**Looking through crystals of space group R-3 that contain fluorine for a given minimum direct gap**

I looked for a crystal among 11 crystals of space group R-3 that contain fluorine whose minimum direct gap is 12.51 eV, allowing 0.30 eV either way, using G0W0@PBE in VASP on one candidate at a time. Before these calculations I relaxed the structures with PBEsol. Below are the candidates with their known mean atomic mass.

```json
[
  {"candidate": "CsBrF6", "mean atomic mass (u)": 41},
  {"candidate": "NaPF6", "mean atomic mass (u)": 21},
  {"candidate": "CsNbF6", "mean atomic mass (u)": 42},
  {"candidate": "ZnPtF6", "mean atomic mass (u)": 47},
  {"candidate": "LiBiF6", "mean atomic mass (u)": 41},
  {"candidate": "LiAuF6", "mean atomic mass (u)": 40},
  {"candidate": "LiNbF6", "mean atomic mass (u)": 27},
  {"candidate": "CsSbF6", "mean atomic mass (u)": 46},
  {"candidate": "LiAsF6", "mean atomic mass (u)": 24},
  {"candidate": "LiPF6", "mean atomic mass (u)": 19},
  {"candidate": "NaAsF6", "mean atomic mass (u)": 26}
]
```

Among crystals of space group R-3 that contain fluorine, a higher mean atomic mass has mostly gone with a smaller minimum direct gap in earlier results, so I let that guide which candidate to try.

The first run, on ZnPtF6, gives 5.12 eV. To bring the value up I go to a lower mean atomic mass: LiPF6 at 19 u gives 12.99 eV. Drawing a straight line through the two most recent results, the target corresponds to a mean atomic mass of roughly 21 u. Of the candidates left, NaPF6 (21 u) is nearest, and its result is 12.53 eV. This is the crystal I was looking for.